Which of 11 crystals that contain sulfur has a density of 3.00 g/cm³, within 0.20 g/cm³? The density is calculated with MACE-MPA-0 in MACE, one candidate at a time.

The following table gives the mean atomic mass, known in advance, for all candidates:

<table>
<tr><th>candidate</th><th>mean atomic mass (u)</th></tr>
<tr><td>Zn2Hg2SeS3 (R3m)</td><td>88.4</td></tr>
<tr><td>Nb5Se3S (Cm)</td><td>81.5</td></tr>
<tr><td>Hf9W4S (P6_3/mmc)</td><td>169.6</td></tr>
<tr><td>Ag8S (F-43m)</td><td>99.4</td></tr>
<tr><td>Na3TaS4 (P-43m)</td><td>47.3</td></tr>
<tr><td>MgHg3S3O (P3m1)</td><td>92.3</td></tr>
<tr><td>Mg3TeSeS (Imm2)</td><td>51.9</td></tr>
<tr><td>Cd5SeS4 (Cm)</td><td>76.9</td></tr>
<tr><td>Si2GeS6 (C222)</td><td>35.7</td></tr>
<tr><td>MgPbSeS (R3m)</td><td>85.6</td></tr>
<tr><td>MgSnTeS (P4/mmm)</td><td>75.7</td></tr>
</table>

Among crystals that contain sulfur, those with a higher mean atomic mass mostly have a higher density. We use this trend to choose the next candidate.

MgHg3S3O is calculated first and gives 6.49 g/cm³.

Too high. Next comes Na3TaS4, whose mean atomic mass is lower at 47.3 u. Its result is 1.92 g/cm³.

A straight line through the last two results puts the target at a mean atomic mass of about 57.9 u. Of the remaining candidates, Mg3TeSeS comes nearest, at 51.9 u. It gives 3.07 g/cm³.

This is within the tolerance. The search is complete.